## Searching crystals that contain lanthanum for a target formation energy

Among 8 crystals that contain lanthanum, which one has a formation energy of -2.7931 eV/atom, within 0.1000 eV/atom? We calculate the formation energy one candidate at a time with PBEsol in VASP.

Each candidate's volume per atom is already known from earlier calculations, and the table below lists them:

```
candidate	volume per atom (Å³)
LaPb3S4 (Pm-3m)	25.79
LaScPbO4 (I4mm)	14.55
LaVGe4 (F222)	18.98
Ba2LaCu3O6 (P4/mmm)	15.10
BaLa3As3S (P-6m2)	33.88
LaFe2Pb2 (I4/mmm)	22.36
LaSc2AlO6 (R32)	12.18
La2ScFeO6 (R-3)	11.81
```

So, going by earlier results for crystals that contain lanthanum, a larger volume per atom mostly means a higher formation energy, and that is how the candidate is chosen. Beginning with BaLa3As3S, we get a formation energy of -1.3730 eV/atom. We're above the target, so we pick LaPb3S4, whose volume per atom of 25.79 Å³ is smaller. That gives -0.9244 eV/atom. That went the wrong way: LaPb3S4 takes us further from the target, which shows the volume per atom alone doesn't decide it. We keep going. We're above the target, so we pick LaScPbO4, whose volume per atom of 14.55 Å³ is smaller. That gives -2.8381 eV/atom. That settles it: this crystal is the one we were looking for.